## Finding the biaxial strain in the (001) plane that gives TiCoSb (half-Heusler) a chosen minimum direct gap

At which biaxial strain in the (001) plane does the minimum direct gap of TiCoSb (half-Heusler) reach 1.808 eV, within 0.003 eV? Calculations with PBEsol in FLEUR answer this. Only -1.2, 0, +1.2 and +2.4 % are possible as settings for the runs.

A first run at -1.2 % gives 1.817 eV.

An end setting was tried first, and the value it gave lies above the target. The remaining candidates are therefore all on one side. 0 % is next and yields 1.809 eV.

That meets the target within the tolerance, so the search finishes with two runs.